**Finding a crystal with a given Sommerfeld coefficient among crystals that contain cobalt**

Among 12 crystals that contain cobalt, we look for a Sommerfeld coefficient of 3.563 mJ/(K²·mol of atoms) with a tolerance of 0.600 mJ/(K²·mol of atoms). The Sommerfeld coefficient of each candidate is calculated with PBEsol+DMFT in w2dynamics 1.1.5 on the bands of Quantum ESPRESSO 7.5, one at a time. The crystal structures were relaxed beforehand with a different method, PBEsol. The DMFT results are for the paramagnetic state at 600 K. The following table gives the quasiparticle mass enhancement of the candidates, taken from earlier calculations.

| candidate | mass enhancement |
|---|---|
| Co2Si (P6_3/mmc) | 1.5 |
| Co7Pt (Fm-3m) | 2.3 |
| CoNi2 (CdI2 type) | 2.3 |
| Co3Cu5 (P2/m) | 2.9 |
| Ti2NbCo4Ag (P2/m) | 1.5 |
| FeCo3Si2 (P3m1) | 2.2 |
| VGaCo2 (Heusler) | 2.0 |
| Co2PdPt (Pmmm) | 4.3 |
| Fe3Co4Ni (P-6m2) | 2.5 |
| TiCoGe (P-62m) | 1.4 |
| GaCo (CsCl type) | 1.5 |
| CdCo6Cu2Si3 (Cmmm) | 1.5 |

To decide which candidate to try, we use what is known about crystals that contain cobalt. Earlier results show that those with a larger quasiparticle mass enhancement mostly have a larger Sommerfeld coefficient.

Starting with Co3Cu5, we obtain 13.842 mJ/(K²·mol of atoms). To lower the result, we choose a smaller quasiparticle mass enhancement. The candidate VGaCo2 (2.0) gives 9.327 mJ/(K²·mol of atoms). The result is above the target. The next choice is a crystal with a smaller quasiparticle mass enhancement: TiCoGe, at 1.4. It gives 2.812 mJ/(K²·mol of atoms). Too low. Following the rule of thumb, we pick Co2Si, with a larger quasiparticle mass enhancement of 1.5. The result is 3.376 mJ/(K²·mol of atoms). No further crystals need to be checked, because this result is within the tolerance. This crystal is the one that was looked for.